**Selection by change in volume per atom within mercury-doped crystals**

This section reports on a search among 10 mercury-doped crystals for one with a change in volume per atom of -1.60 %, with a tolerance of 0.04 %. Each candidate is calculated in turn with rVV10 in the unnamed plane-wave code.

The table below records the distance to the site's neighbours of the candidates, taken from earlier calculations.

```
candidate,crystal structure,defect,mean distance to neighbours (Å)
InSe,P6_3/mmc,"Hg-doped, cell of 32 atoms",2.7611
Sn2Sb2Te4S,P-3m1,"Hg-doped, cell of 36 atoms",3.1869
Bi3SbTe5Se,Cm,"Hg-doped, cell of 40 atoms",3.2910
GeBi2Te4,R-3m,"Hg-doped, cell of 28 atoms",3.2203
Zn3In2Te6,P3m1,"Hg-doped, cell of 33 atoms",2.8755
AlGa5In2Se8,P3m1,"Hg-doped, cell of 64 atoms",2.6792
ScGeSbTe4,R3m,"Hg-doped, cell of 28 atoms",3.1988
GaS,R-3m,"Hg-doped, cell of 28 atoms",2.6149
GeSb4Te6S,P-3m1,"Hg-doped, cell of 48 atoms",3.1460
Sb2Te2Se,R-3m,"Hg-doped, cell of 35 atoms",3.1058
```

Among mercury-doped crystals, earlier results indicate that a larger distance to the site's neighbours mostly goes with a smaller change in volume per atom. The selection of candidates is guided accordingly.

The first candidate is Hg-doped GeSb4Te6S, whose change in volume per atom comes out as -0.75 %. Since the value exceeds the target, the next candidate was chosen with a larger distance to the site's neighbours. This is Hg-doped GeBi2Te4, at 3.2203 Å, and the result was -1.58 %. This identifies the crystal sought, and no further candidates need to be examined.